# Finding the strain along [100] under uniaxial stress that sets the band gap of AlH3 (Pnnm)

This search determines the strain along [100] under uniaxial stress that brings the band gap of AlH3 (Pnnm) to 4.228 eV (tolerance 0.006 eV). Each run is an HSE06@PBE calculation in GPAW. The geometries come from a prior relaxation with PBEsol. Runs are available only at -1, 0, +1 and +2 %.

The first run, at 0 %, gives 4.255 eV. The value exceeds the target. With a single point the direction is unknown, so the next run is at +2 %, giving 4.183 eV. The last two results, joined by a straight line, point to about +0.8 %. We run the nearest available setting, +1 %, and obtain 4.227 eV. The value falls inside the tolerance, and the search ends here.